**Finding the biaxial strain in its plane that gives GeSnSe4 (single layer) the right minimum direct gap**

Calculations with r2SCAN in VASP are used to track down the biaxial strain in its plane at which the minimum direct gap of GeSnSe4 (single layer) comes to 0.779 eV, allowing a margin of 0.007 eV. These calculations started from structures already relaxed with PBE. Runs are available at 0, +0.8, +1.6 and +3.2 % and at no other settings.

A first calculation at 0 % yields 0.643 eV.

Since the opening run was already at an extreme setting and fell short, the search could only move in one direction from there. It turned next to +0.8 %, which yields 0.681 eV.

A linear estimate from the last two runs points to roughly +2.86 %, so the next run uses the nearest available setting, +3.2 %, and yields 0.778 eV.

This result is close enough to the target of 0.779 eV, and the search stops.